Among 13 films with (111) faces, a crystal with a surface energy of 1.4 J/m² within 0.1 J/m² is sought. The candidates are calculated one after another with MACE-MPA-0 in MACE. Earlier calculations provide the mean nearest-neighbour distance for each candidate, as summarized below.

```
candidate     crystal structure    film  mean nearest-neighbour distance (Å)
Mg2Sc6O(111)              Fm-3m  20.8 Å                                 2.45
PdTe2(111)                 Pa-3   3.8 Å                                 2.86
La3Ga(111)           Cu3Au type   5.7 Å                                 3.12
Au(111)                     fcc   7.1 Å                                 2.95
LuGa3(111)           Cu3Au type   7.2 Å                                 2.89
Cu2O(111)                 Pn-3m   5.0 Å                                 1.85
PdRu3(111)           Cu3Au type  13.1 Å                                 2.64
Ni2Si(111)         antifluorite  12.1 Å                                 2.27
MnBe3(111)           Cu3Au type  11.2 Å                                 2.21
Cs2SnI6(111)              Fm-3m   7.0 Å                                 3.19
FePd3(111)           Cu3Au type   6.6 Å                                 2.71
Ru2P(111)          antifluorite  12.7 Å                                 2.39
Te(111)                   Pm-3m   3.6 Å                                 2.84
```

Earlier results indicate that, within films with (111) faces, the surface energy mostly falls as the mean nearest-neighbour distance rises: those with a larger mean nearest-neighbour distance have a lower surface energy. The search was directed on this basis. The first crystal examined is La3Ga(111), and its surface energy is 0.6 J/m². To raise the result, a crystal with a smaller mean nearest-neighbour distance is selected: PdRu3(111) (2.64 Å). Its calculation yields 1.9 J/m². A linear estimate from the two most recent results suggests a mean nearest-neighbour distance of roughly 2.82 Å. The closest candidate left is Te(111), at 2.84 Å, which yields 0.3 J/m². From a straight line through the last two points, the target is expected near a mean nearest-neighbour distance of 2.70 Å. Among those remaining, FePd3(111) (2.71 Å) is nearest, and its calculation gives 1.4 J/m². This crystal meets the target within the tolerance and is thus the one being looked for.